This search went through 8 films with (111) faces that contain chlorine to find one with a minimum direct gap of 6.14 eV, within 0.20 eV, with the minimum direct gap obtained for each candidate in turn from r2SCAN calculations in VASP 6.6.1.

The mean nearest-neighbour distance of each candidate was already known from earlier calculations and is listed below.

| candidate | crystal structure | film | mean nearest-neighbour distance (Å) |
|---|---|---|---|
| Rb2PdCl6(111) | Fm-3m | 17.1 Å | 2.59 |
| Rb2TeCl6(111) | Fm-3m | 12.2 Å | 2.76 |
| BaCl2(111) | fluorite | 8.5 Å | 3.15 |
| Cs2SnCl6(111) | Fm-3m | 11.9 Å | 2.72 |
| Cs2TeCl6(111) | Fm-3m | 12.0 Å | 2.80 |
| CaCl2(111) | fluorite | 7.6 Å | 2.90 |
| Rb2SnCl6(111) | Fm-3m | 17.5 Å | 2.69 |
| Si3Cl(111) | – | 9 Å, H-capped, Cl at the surface | 2.21 |

Earlier results for films with (111) faces that contain chlorine showed that those with a larger mean nearest-neighbour distance mostly had a larger minimum direct gap, and this guided the choice of candidates.

The search began with Rb2PdCl6(111). Its minimum direct gap was calculated as 1.56 eV. The result was below the target, and we moved to a larger mean nearest-neighbour distance with BaCl2(111) (3.15 Å), which gave 6.26 eV. This was the crystal we had been looking for, and the search ended there.